## Finding the strain along [0001] under uniaxial stress that gives InGaZnO4 (R3m) a chosen band gap

We want to find the strain along [0001] under uniaxial stress at which InGaZnO4 (R3m) has a band gap of 1.523 eV, give or take 0.006 eV. To do so, we run calculations with optB88-vdW in VASP. The atomic positions and cell shapes come from an earlier relaxation with LDA, a different method from the one used for the values themselves. Only the following settings can be computed: -4.5, -3, -1.5 and 0 %.

A first calculation at 0 % yields 1.413 eV. The first run already used a setting at one end of the available range, and its result came out too low. That leaves only settings on one side to try, so the next run uses -3 %. It gives 1.511 eV. Still short of the target, we push on to -4.5 %. The run there yields 1.539 eV. The target of 1.523 eV falls in the gap between two neighbouring settings, -4.5 % and -3 %. Both results stay outside the tolerance, so no setting qualifies. The best available is -3 %, giving 1.511 eV, while a straight-line estimate between the two points to about -3.6 %.

Here are the same runs again, set out in a table in the sequence in which they were done.

| strain (%) | band gap (eV) |
|---|---|
| 0 | 1.413 |
| -3 | 1.511 |
| -4.5 | 1.539 |